The question is which of 13 crystals that contain strontium has a volume per atom of 14.5 Å³, to within 0.7 Å³. Candidates are calculated one after the other with HSE06 in VASP 6.6.1. The following table gives the known mean atomic mass of each candidate.

<table>
<tr><th>candidate</th><th>structure</th><th>mean atomic mass (u)</th></tr>
<tr><td>BaSrScSbO6</td><td>R3</td><td>48.8</td></tr>
<tr><td>SrBiAsS6</td><td>P312</td><td>62.7</td></tr>
<tr><td>SrGe2PbO6</td><td>R-3m</td><td>53.6</td></tr>
<tr><td>SrCaSn2O6</td><td>P4/mmm</td><td>46.1</td></tr>
<tr><td>Sr2NbAlO6</td><td>Fm-3m</td><td>39.1</td></tr>
<tr><td>Sr2VAlO6</td><td>Fm-3m</td><td>34.9</td></tr>
<tr><td>SrTaNO2</td><td>P4mm</td><td>62.9</td></tr>
<tr><td>SrBi2S6</td><td>P-31m</td><td>77.5</td></tr>
<tr><td>Sr2ZrHfO6</td><td>I4/m</td><td>54.1</td></tr>
<tr><td>SrAs2S6</td><td>P-31m</td><td>47.8</td></tr>
<tr><td>Sr2TaAlO6</td><td>Fm-3m</td><td>47.9</td></tr>
<tr><td>Sr2RuBiO6</td><td>Fm-3m</td><td>58.1</td></tr>
<tr><td>SrCa2Te3</td><td>Immm</td><td>91.8</td></tr>
</table>

The choice among candidates rests on a trend seen earlier for crystals that contain strontium. There, a larger volume per atom mostly accompanies a higher mean atomic mass.

1. For the first candidate, Sr2VAlO6, the volume per atom is 10.9 Å³.
2. The result is below the target. Moving to a higher mean atomic mass leads to Sr2NbAlO6, whose mean atomic mass is 39.1 u. The calculation gives 11.7 Å³.
3. A straight line through the last two results puts the target at a mean atomic mass of about 53.8 u. Of the remaining candidates, SrGe2PbO6 comes nearest, with 53.6 u. It gives 11.1 Å³.
4. For SrGe2PbO6, the value moved the wrong way. The mean atomic mass alone does not determine the result. Further candidates are examined. Since the result is too low, a candidate with a higher mean atomic mass is chosen. SrBiAsS6 has a mean atomic mass of 62.7 u and gives 25.6 Å³.
5. The last two results define a straight line that meets the target at a mean atomic mass near 55.7 u. The candidate Sr2ZrHfO6, with 54.1 u, comes closest. The calculation gives 13.7 Å³.
6. A linear estimate based on the two most recent results suggests a mean atomic mass of about 54.7 u. The nearest remaining crystal is Sr2RuBiO6, whose mean atomic mass is 58.1 u. It gives 14.6 Å³.

With this result the sought crystal is found. The search is complete.